The question is at which biaxial strain in the plane normal to [111] the shortest interatomic distance of HgS (zinc blende) reaches 2.580 Å, within 0.001 Å. I answered it with PBE calculations in the unnamed code. We can run the calculations at -1.25, 0, +0.42 and +2.5 % and at no other setting.

I started at +0.42 %, which gives 2.598 Å. So far the value is too high. The next setting follows from the fact that stretching a crystal usually moves its atoms apart, which points to 0 %. Its result is 2.594 Å.

Linearly, the last two runs point to about −1.47 %. The nearest setting is −1.25 %, and the calculation there gives 2.580 Å. This is close enough to 2.580 Å, and the search ends after three runs.